**A target electron affinity among films that contain sulfur**

The aim is to find, among 9 films that contain sulfur, one with an electron affinity of 3.199 eV (tolerance 0.060 eV). Each candidate is calculated in turn with PBEsol in GPAW 26.7.0.

From earlier calculations, the candidates have the following band gaps:

\begin{tabular}{lrrr}
\hline
candidate & crystal structure & film & band gap (eV) \\
\hline
Sc2S3(010) & C2/m & 10.9 Å & 1.323 \\
PtS2(001) & Pnnm & 7.4 Å & 0.354 \\
PbS(001) & rock salt & 17.7 Å & 0.863 \\
Sn3S2O4(001) & – & 8 Å, S at the surface & 0.817 \\
BeS(10-10) & wurtzite & 8.9 Å & 3.350 \\
Ge2TeS(11-20) & R3m & 8.0 Å & 0.708 \\
AgAuS(100) & Cmcm & 4.5 Å & 2.053 \\
Ag2S(010) & Cmcm & 13.9 Å & 1.073 \\
CdS2(001) & Pa-3 & 6.3 Å & 1.161 \\
\hline
\end{tabular}

The choice is guided by earlier results for films that contain sulfur: where the band gap is larger, the electron affinity is mostly smaller.

Starting with Sn3S2O4(001), the electron affinity comes out as 5.773 eV. Above the target, hence BeS(10-10) next, whose band gap of 3.350 eV is larger. Result: 3.022 eV. Since the value is too low, we pick AgAuS(100) with its smaller band gap (2.053 eV) and obtain 3.162 eV. That matches 3.199 eV within tolerance, and this crystal is the one looked for, found after three runs.